Target: a mean nearest-neighbour distance of 2.7080 Å for ScSe (rock salt), give or take 0.0010 Å. The setting to find is the biaxial strain in the (111) plane. Calculations are done with HSE06 in VASP. The available settings are -4.5, -3, -1.5 and 0 %. There are no runs at any other setting.

Starting point: 0 %, which gives 2.7191 Å.

We know that stretching a crystal usually moves its atoms apart. With the current value too high, that points to −3 %, and the run there gives 2.7035 Å.

Draw a straight line through the last two points: it hits the target near −2.1 %. We take −1.5 %, the closest setting, and get 2.7082 Å.

Inside the tolerance. The search finishes after three runs.